The question here is which of 13 crystals that contain thallium reaches an effective electron mass of 0.556 mₑ, within 0.020 mₑ. Candidates are calculated one after the other with r2SCAN, using the unnamed plane-wave code.

Listed below is the band gap for each candidate, known from calculations carried out earlier.

```
candidate          band gap (eV)
AlTlAsP (Pmm2)               0.5
Tl2BiSbTe4 (C2/m)            0.5
TlCl (rock salt)             2.7
K2TlBi3S6 (C2/m)             1.4
CsK3Tl4O4 (P1)               1.6
Tl3AsSe2S (Cm)               1.0
TlPbI3 (Cmcm)                2.5
ZnGaTlO4 (R3m)               0.9
InTl3S4 (I422)               0.4
TlAsF6 (R-3)                 5.4
Tl2PbO3 (Cmcm)               0.4
KTl2Bi3S6 (C2/m)             1.1
Tl2SnCl6 (Fm-3m)             2.9
```

Within crystals that contain thallium, previous results show a link between the two properties: a larger band gap mostly means a larger effective electron mass. The next candidate is chosen with this in mind.

The first candidate is Tl2BiSbTe4, and its effective electron mass comes out as 0.122 mₑ. The last result is too low, so a crystal with a larger band gap is next: Tl2SnCl6, whose band gap is 2.9 eV. It gives 0.482 mₑ. That is below the target. The next candidate therefore has a larger band gap: TlAsF6, at 5.4 eV, which gives 0.877 mₑ. This search did not find a matching crystal in three runs. Its results, read together with the search rule, place the wanted band gap between 2.9 eV and 5.4 eV. No untried candidate has a band gap within those bounds. The closest value obtained was 0.482 mₑ, for Tl2SnCl6.